Which biaxial strain in its plane brings the work function of TiSnSe2S2 (single layer) to 6.03 eV, within 0.01 eV? Calculations with PBE in VASP can answer this. Please keep in mind that only 0, +1.5, +3 and +4.5 % can be computed. Intermediate settings are not accessible.

At 0 %, the calculation gives 5.95 eV.

With the first run at the end of the available range giving a value that is too low, all remaining settings lie on one side of it. Of these, +1.5 % is tried next and gives 6.03 eV. With the result inside the tolerance, the search stops at this point.